Among 12 crystals that contain aluminium, we looked for one with a maximum atomic spin moment of 3.0 μB, allowing 0.1 μB, and evaluated the candidates one by one with SCAN in VASP. Before the calculations, the structures were relaxed with a different method, PBE. Earlier calculations give the density of states near the Fermi level of each candidate, listed below.

| candidate | structure | DOS within 0.2 eV of the Fermi level (states/eV per atom) |
|---|---|---|
| MnAl2Fe | P4/mmm | 0.7 |
| AlCoAgPt | P4mm | 0.5 |
| Al2CoCu | P4/mmm | 0.3 |
| AlCo2Cu2 | I4/mmm | 0.3 |
| LaTiAl2O6 | P-3m1 | 0.3 |
| Al2CoPt | P4/mmm | 0.3 |
| TiAl2Co | R-3m | 0.7 |
| AlCo2Ag | P-6m2 | 0.5 |
| AlFe3Mo3Ge | Pm | 0.5 |
| MnAl2W | P4/mmm | 0.4 |
| Mn6AlSn | P-6m2 | 0.7 |
| Al2CoNi | P4/mmm | 0.4 |

Earlier results for crystals that contain aluminium show that those with a higher density of states near the Fermi level mostly have a larger maximum atomic spin moment, which guides the choice among these candidates.

Starting with LaTiAl2O6, we obtain 0.9 μB. The result is under the target, so the next choice was MnAl2Fe, with its higher density of states near the Fermi level of 0.7 states/eV per atom. It gives 3.0 μB. The result falls within the tolerance, so this is the crystal the search was looking for.